# Searching among crystals of space group Cmcm that contain germanium for a chosen density of states near the Fermi level

Our question is which of 14 crystals of space group Cmcm that contain germanium has a density of states near the Fermi level of 0.71 states/eV per atom, allowing a tolerance of 0.02 states/eV per atom. We calculate the density of states near the Fermi level with PBEsol in the unnamed code, one candidate after another. We can draw on earlier calculations here, since they give the mean nearest-neighbour distance of every candidate. The table that follows summarizes them.

| candidate | mean nearest-neighbour distance (Å) |
|---|---|
| LaTiGe2 | 2.710 |
| HfGe | 2.641 |
| ZrGe2 | 2.671 |
| BaGe | 3.003 |
| ScGe | 2.664 |
| ThGe2 | 2.815 |
| TaGe | 2.584 |
| CaGe | 2.823 |
| YGe | 2.795 |
| YGe3 | 2.601 |
| YMn2GeC | 2.081 |
| FeCo3Ge | 2.389 |
| V3GeN | 2.087 |
| TiGe | 2.544 |

Earlier results for crystals of space group Cmcm that contain germanium show that those with a larger mean nearest-neighbour distance mostly have a lower density of states near the Fermi level, and we can use this to guide our choice. The first candidate is BaGe, and the calculation gives a density of states near the Fermi level of 0.33 states/eV per atom. That falls short of the target, so we move to a smaller mean nearest-neighbour distance and calculate FeCo3Ge (2.389 Å). The result is 0.71 states/eV per atom. So this is the crystal we were looking for, with a result close enough to 0.71 states/eV per atom. The search took two runs.